For InN (zinc blende), the share of In replaced by Al is varied until the mean nearest-neighbour distance equals 1.8915 Å within 0.0100 Å. Each run is a PBEsol calculation in VASP 6.6.1. The set of permitted settings is 0, 25, 50, 75 and 100 %. Runs outside this set are not possible.

The first run, at 0 %, gives 2.1603 Å. Result of the first run, made at an extreme setting: too high. This leaves settings on one side only. 50 % is run next and gives 1.9753 Å. By a linear estimate, the target lies at about 73 %. Running at the nearest available setting, 75 %, gives 1.9389 Å. The last step went in the right direction but not far enough. The next run is at 100 %, further on. It gives 1.8955 Å. The result meets the target of 1.8915 Å within tolerance. The search ends after four runs.